# Search over biaxial strain in the (100) plane for a set volume per atom of WMoN2 (Pmc2_1)

The question is which biaxial strain in the (100) plane brings the volume per atom of WMoN2 (Pmc2_1) to 9.540 Å³, within 0.040 Å³. Calculations with PBEsol in the unnamed plane-wave code answer it. The available settings are -3, -1.5, 0, +1.5 and +3 %. No others can be run.

Starting at 0 % yields 9.895 Å³. The value so far is too high. It is known that stretching a crystal usually gives it more volume. This points to -3 %. The run there gave 9.540 Å³. This matches the target within the tolerance. The search ends here.